# Volume per atom of HfZnCdGeO6 (R3) as a function of biaxial strain in the (0001) plane

The biaxial strain in the (0001) plane is varied until the calculated volume per atom of HfZnCdGeO6 (R3) comes within 0.010 Å³ of 11.557 Å³. All runs use PBE in VASP 6.6.1. The setting can take only the values 0, +0.75, +1.5 and +2.25 %, and no others are available for calculation.

A first calculation at +2.25 % gives a value of 11.652 Å³. At this stage the result was too high. It is known that stretching a crystal usually gives it more volume. Accordingly, the search moved to +0.75 %, where the calculated value was 11.471 Å³. Drawing a straight line through the two latest results gives about +1.46 % for the target. The run is made at +1.5 %, the nearest available setting, and yields 11.560 Å³. This satisfies the tolerance. In total the search comprised three runs.